The goal is to find, among 8 crystals that contain germanium, one with a minimum direct gap of 2.375 eV to within 0.080 eV. We compute the minimum direct gap candidate by candidate, using PBEsol in VASP. Just so it's clear where the structures come from, they had been relaxed with PBE beforehand, not with the method used for these values. The table gives the mean atomic mass for all the candidates, known beforehand.

\begin{tabular}{lr}
\hline
candidate & mean atomic mass (u) \\
\hline
SiGeO4 (Cmmm) & 27.5 \\
MgZnGe2O6 (R3) & 33.1 \\
CaGe2O5 (P-1) & 33.2 \\
Si10GeSn (Cm) & 39.3 \\
Si3Ge (P3m1) & 39.2 \\
MgV2GeO8 (Amm2) & 27.2 \\
HfSi2GeO8 (I-4m2) & 36.3 \\
ZrGeO4 (Cmmm) & 38.0 \\
\hline
\end{tabular}

So for crystals that contain germanium, earlier results say the mean atomic mass and the minimum direct gap mostly move in opposite directions. A higher mean atomic mass tends to mean a smaller minimum direct gap, and we pick on that basis.

The first candidate is SiGeO4, and it gives 2.575 eV.

That is too high, so a crystal with a higher mean atomic mass comes next: MgZnGe2O6, with a mean atomic mass of 33.1 u. It gives 2.762 eV.

So MgZnGe2O6 is a step the wrong way, which tells us there's more to this than the mean atomic mass. We were above the target. Following the rule of thumb, we tried CaGe2O5, whose mean atomic mass of 33.2 u is higher. The result was 2.376 eV.

That matches 2.375 eV, so the search ends here after three runs.